At what strain along [100] under uniaxial stress does the transverse strain of Mg5Cd3S8 (P222) reach 0.375 %, to within 0.040 %? We answer this with calculations using PET-OMAD-S in UPET. The settings at which a run can be made are -1, -0.5, +0.5 and +1 %, and none besides.

We begin at +0.5 % and obtain -0.237 %. It is known that a crystal that is stretched in one direction usually shrinks across it. With the present result too low, that points us towards -0.5 %, and the calculation there gives 0.180 %. A linear estimate from the last two runs puts the target at roughly -0.97 %. The nearest setting we can use is -1 %, and there the result is 0.391 %. The value is now close enough to 0.375 %, and no further runs are needed.